Finding the pressure that gives WSnO5 (Cc) a chosen band gap

In this search, the setting that changes is the pressure, and the goal is a band gap of 3.42 eV for WSnO5 (Cc), within 0.01 eV. All runs use HSE06@PBE in GPAW. Before these calculations, each structure was relaxed with another method, r2SCAN. The calculations can only be carried out at a fixed set of settings, namely 0, 2, 4 and 6 GPa.

We begin at 4 GPa, which gives 3.40 eV. That is too low, and a single run does not show which way to move, so a second run is made at 0 GPa. It gives 3.47 eV. A straight line through the last two runs reaches the target at about 2.9 GPa. The nearest available setting is 2 GPa, which gives 3.43 eV. At 2 GPa we get 3.43 eV, close enough to 3.42 eV. The search is complete after three runs.